Identification of a crystal with a prescribed minimum direct gap among crystals that contain arsenic

Among 11 crystals that contain arsenic, a crystal with a minimum direct gap of 0.737 eV within 0.040 eV is sought. The candidates are calculated one after another with r2SCAN+rVV10 in the unnamed plane-wave code.

The table below lists the known mean atomic mass of each candidate.

\begin{tabular}{lr}
\hline
candidate & mean atomic mass (u) \\
\hline
RbPb2AsBr2 (P-6m2) & 122.4 \\
GaAs (wurtzite) & 72.3 \\
Ga3SbAsP (Imm2) & 72.8 \\
Al4SbAsP2 (R3m) & 45.8 \\
In4SbAsP2 (I-42m) & 89.7 \\
TiAsCl (P3m1) & 52.7 \\
GaAsP2S6 (R3) & 39.9 \\
SbAs5Te7Se2 (P3m1) & 103.2 \\
GaBAs2 (P-6m2) & 57.6 \\
ZnSnAsP (Cc) & 72.5 \\
GaInSbAs (R3m) & 95.3 \\
\hline
\end{tabular}

In earlier results for crystals that contain arsenic, crystals with a higher mean atomic mass were mostly found to have a smaller minimum direct gap, and this was taken into account in choosing the next candidate.

The search is begun with ZnSnAsP, giving 0.798 eV.

The result lies above the target. Accordingly, Ga3SbAsP, whose mean atomic mass of 72.8 u is higher, is calculated next and gives 0.710 eV.

This crystal is therefore the one that was sought, and the search was concluded after two runs.